Finding the share of P replaced by Sb at which GaInP2 (R3m) has a given density

Exercise: at which share of P replaced by Sb does the density of GaInP2 (R3m) reach 4.822 g/cm³, within 0.060 g/cm³? We answer this with calculations using SevenNet-l3i5 in SevenNet. Calculations are available only at 0, 25, 50, 75 and 100 %.

At 25 %, the first calculation gives 4.708 g/cm³.

This is too low. One run does not show which way to go. So a second run is made at 50 %. It gives 4.992 g/cm³.

The settings 25 % and 50 % are neighbours. The target 4.822 g/cm³ lies between their results, but neither result is within the tolerance. The closest is 25 %, with 4.708 g/cm³. A straight line between the two results reaches the target at about 35 %.